The target is a longitudinal speed of sound of 7.043 km/s, within 0.100 km/s. There are 12 crystals of three elements to choose from. Each is calculated in turn with MACE-MPA-0 in MACE 0.3.16.

The volume per atom of every candidate is known from earlier calculations. We list them below.

```
candidate	volume per atom (Å³)
Ta2NbC3 (Immm)	11.28
TaVB4 (Pmma)	8.49
Ca3SnSe4 (Pmmm)	27.15
NiCu2Ru (I4/mmm)	12.32
SrHfSe3 (cubic perovskite)	28.04
ZnSnSe2 (R-3m)	23.35
CeTiS2 (R-3m)	18.68
GeSnO4 (I-4m2)	12.62
Al4CuAg (I422)	16.44
CdSnSb2 (I-42d)	35.90
TaFeO4 (I-4m2)	12.85
CrCoO3 (R32)	9.72
```

Among crystals of three elements, a larger volume per atom mostly goes with a lower longitudinal speed of sound. This follows from earlier results and guides the search.

We start with NiCu2Ru, which gives 5.277 km/s. This is too low, so the next candidate has a smaller volume per atom: TaVB4, with 8.49 Å³. It gives 8.321 km/s. The last two results, on a straight line, put the target near 10.10 Å³ in volume per atom. The nearest remaining candidate, CrCoO3 (9.72 Å³), gives 7.040 km/s. This crystal is the one we looked for. The search ends here.